### The defect formation energy of point defects in crystals that contain nitrogen and the search for a wanted value

This section searches 14 point defects in crystals that contain nitrogen for one with a defect formation energy of 6.35 eV, to within 0.20 eV. Candidates are calculated one at a time with PET-OMat-S in UPET.

The outward shift of the neighbours of each candidate, known from earlier calculations, is listed in the table below.

| candidate | crystal structure | defect | mean outward shift of neighbours (Å) |
|---|---|---|---|
| ScAl3Ga2N6 | Cm | Ga vacancy (site 1 of 2), cell of 35 atoms | 0.172 |
| TaNb2CN2 | P-6m2 | Nb vacancy, +1.5% biaxial strain in the (0001) plane, cell of 23 atoms | 0.116 |
| WN | wurtzite | W vacancy, cell of 35 atoms | 0.066 |
| ZrHf2CN2 | Imm2 | N vacancy (site 2 of 2), cell of 29 atoms | 0.060 |
| SiGe5N8 | I-4 | N vacancy (next to 2 Ge and 1 Si), cell of 27 atoms | −0.019 |
| AlGa3In4N8 | Cm | N vacancy (site 2 of 8), cell of 31 atoms | −0.123 |
| Si5GeN8 | F-43m | Ge-on-Si antisite (6-fold site), cell of 28 atoms | 0.067 |
| Al3Ga2InN6 | Cm | N vacancy (site 1 of 6), cell of 23 atoms | −0.039 |
| YAl4GaN6 | Cm | N vacancy (site 1 of 6), cell of 35 atoms | −0.093 |
| InN | rock salt | In-on-N antisite, cell of 32 atoms | 0.231 |
| Al2Ga4P3N3 | P3m1 | P vacancy (site 2 of 3), cell of 35 atoms | −0.285 |
| Sc2AlIn2N5 | R3m | Al-on-Sc antisite (site 2 of 2), cell of 40 atoms | −0.083 |
| B2PN | P3m1 | B vacancy (4-fold site), cell of 35 atoms | 0.144 |
| Sc3AlN4 | Pmmm | Al vacancy, +0.75% biaxial strain in the (100) plane, cell of 31 atoms | 0.184 |

The choice was guided by a trend seen in earlier results for point defects in crystals that contain nitrogen, namely that a larger outward shift of the neighbours mostly comes with a higher defect formation energy.

The first calculation is made for the P vacancy in Al2Ga4P3N3 and gives 1.53 eV. As this is below the target, the next candidate is the N vacancy in ZrHf2CN2, whose outward shift of the neighbours of 0.060 Å is larger. Its calculation yields 3.43 eV. This is too low, so a crystal with a larger outward shift of the neighbours is tried next: the In-on-N antisite in InN, whose outward shift of the neighbours is 0.231 Å. It gives 6.22 eV. Since this lies within the tolerance, the crystal in question is the one sought, and the search stops after three runs.